This record follows a search for the biaxial strain in the (001) plane that brings the in-plane stress of HfTi3O8 (Pm) to -0.347 GPa, within 0.090 GPa. All runs used PBEsol in VASP 6.6.1. Keep in mind that runs exist for -2, -1, +1 and +2 % only.

Starting at +2 %, we obtain 1.014 GPa.
We know that more stretching needs more tensile stress. With the value too high, the next run uses +1 % and gives 0.468 GPa.
A straight line through the last two runs reaches the target at about -0.5 %. The nearest setting available is -1 %, which gives -0.380 GPa.
That is close enough to the target of -0.347 GPa, and the search ends after three runs.